At which biaxial strain in the (0001) plane does the mean nearest-neighbour distance of WMoSeS3 (P3m1) come to 2.3951 Å, within 0.0010 Å? We answer this with PET-OMAD-S+D3(BJ) calculations in UPET 0.3.1. We can run the calculation at -1.6, -0.8, 0, +0.8 and +1.6 %, and at no other setting.

We start at 0 %. The result is 2.4050 Å.

The value so far is too high. We know that stretching a crystal usually moves its atoms apart. The next setting is therefore -0.8 %. It gives 2.4000 Å.

From the last two runs, a straight line gives about -1.58 %. We take -1.6 %, the nearest setting. It returns 2.3950 Å.

This is within the tolerance. The search ends.

Each run described above appears once in the next table. The rows follow the order of the calculations.

```json
[
  {"strain (%)": 0, "mean nearest-neighbour distance (Å)": 2.4050},
  {"strain (%)": -0.8, "mean nearest-neighbour distance (Å)": 2.4000},
  {"strain (%)": -1.6, "mean nearest-neighbour distance (Å)": 2.3950}
]
```